To find which of 10 crystals of space group P3m1 has an elastic constant C13 of 49 GPa within 2 GPa, I calculated the elastic constant C13 for one candidate at a time with PBE in the unnamed code. For each candidate, the volume per atom is known from earlier work. The table lists them.

| candidate | volume per atom (Å³) |
|---|---|
| AlInAsP | 24.86 |
| GaIn2Sb2N | 26.97 |
| Si3Ge2C | 17.88 |
| Ga2InSbAs2 | 27.81 |
| Mg2Zn4Se5S | 24.07 |
| YAlP2 | 25.88 |
| GaInAs2N4 | 14.25 |
| ZrSiC2 | 13.44 |
| ZnCuS2 | 18.93 |
| LiCuCl2 | 20.42 |

Earlier results for crystals of space group P3m1 show that those with a larger volume per atom mostly have a lower elastic constant C13. That is a useful guide when choosing the next candidate.

I started with Mg2Zn4Se5S, which gives 32 GPa. The result is below the target, so I moved to a crystal with a smaller volume per atom, namely ZnCuS2 (18.93 Å³). That gives 48 GPa. So this crystal is the one, found after two runs.